The question here is which of 11 crystals of space group Cm has a volume per atom of 17.048 Å³, within 0.500 Å³. The volume per atom is calculated with PBE in GPAW 26.7.0, one candidate at a time. Each candidate's mean atomic mass is known in advance and appears in the table below.

\begin{tabular}{lr}
\hline
candidate & mean atomic mass (u) \\
\hline
Al8Si2GeC3 & 27 \\
ZrSiN2O & 33 \\
KNaPt4Se3S3 & 98 \\
AlIn4SbP4 & 73 \\
Si3Ge2PbC2 & 58 \\
HfSiN2O & 50 \\
Na3Li2Ag3Se4 & 60 \\
Ga3In3SbAs5 & 87 \\
Sn4Te2SeS5 & 81 \\
SnC & 65 \\
TiSiN2O & 24 \\
\hline
\end{tabular}

For crystals of space group Cm, earlier results suggest that a higher mean atomic mass usually comes with a larger volume per atom, and the search follows this. Starting with HfSiN2O, we obtain 14.547 Å³. Too low. Moving to a higher mean atomic mass, the search takes Na3Li2Ag3Se4, at 60 u, which returns 24.191 Å³. A linear estimate from the last two results points to a mean atomic mass of about 53 u. The closest candidate left is Si3Ge2PbC2, at 58 u. It gives 17.252 Å³. The search therefore ends with this crystal.